# Value of the share of O replaced by F for a chosen lattice parameter c in Gd2SeO2 (P-3m1)

Which share of O replaced by F gives Gd2SeO2 (P-3m1) a lattice parameter c of 6.867 Å, within 0.009 Å? Runs with CHGNet 0.3.0+D3(BJ) in the chgnet package settle the question. Calculations are available only at the following settings: 0, 8.33, 16.67 and 25 %.

The run at 16.67 % comes first and gives 6.811 Å.

A second run is needed to find the direction, since the value is too low. At 8.33 % it gives 6.866 Å. This is within the tolerance, which ends the search after two runs.